**A search of crystals that contain copper for a prescribed minimum optical phonon frequency**

The question considered here is which of 10 crystals that contain copper has a minimum optical phonon frequency of 78.4 cm⁻¹, within 2.0 cm⁻¹. The minimum optical phonon frequency is calculated for one candidate at a time with PBE+D3(BJ) in GPAW. For each of the candidates, the volume per atom is already known from previous calculations and is shown below.

```
candidate     structure  volume per atom (Å³)
GaCuS2           P4/mmm                  15.5
Al2Cu      antifluorite                  15.6
CuCl             P4/nmm                  18.3
CuCl           wurtzite                  19.2
CuI            wurtzite                  27.0
Cu2WSe2S2            P2                  22.2
AlCuI4             C2/m                  30.5
Cu4HN             P-43m                  10.8
InCuSe2           P-4m2                  24.4
CuBr             P4/nmm                  21.2
```

Within crystals that contain copper, earlier calculations show that a lower minimum optical phonon frequency mostly accompanies a larger volume per atom. Candidates are chosen with this in mind.

The first candidate is InCuSe2, for which the minimum optical phonon frequency comes out as 46.6 cm⁻¹.

Since the value is too low, Cu2WSe2S2 is calculated next, its volume per atom (22.2 Å³) being smaller. The result is 77.0 cm⁻¹.

Since this result is within the tolerance, the crystal in question is the one looked for.